Here is our question. Which of 10 crystals of two elements has a minimum direct gap of 3.373 eV, within 0.080 eV? We calculate the minimum direct gap for one candidate at a time, using WC in GPAW. The crystal structures were relaxed before these calculations. This was done with another method, PBE+D3(BJ).

Here are the candidates with their mean atomic mass. These values are known in advance.

| candidate | structure | mean atomic mass (u) |
|---|---|---|
| MoSe2 | P6_3/mmc | 85 |
| MoS2 | R3m | 53 |
| CdCl2 | R-3m | 61 |
| PbF4 | I4/mmm | 57 |
| SnF4 | I4/mmm | 39 |
| HfSe2 | CdI2 type | 112 |
| AuBr | I4_1/amd | 138 |
| GeF4 | I4/mmm | 30 |
| HfS2 | CdI2 type | 81 |
| TiF4 | I4/mmm | 25 |

The mean atomic mass is a good guide here. For crystals of two elements, earlier results show that a higher mean atomic mass mostly means a smaller minimum direct gap. We choose candidates with this in mind.

Our first choice is GeF4. For it we obtain 4.056 eV.

The value lies above the target. The next candidate should have a higher mean atomic mass. MoS2 has 53 u, and it gives 1.766 eV.

A straight line through the last two results puts the target at a mean atomic mass of about 37 u. Of the remaining candidates, SnF4 comes nearest (39 u), and it gives 3.365 eV.

This crystal fits. The search is over.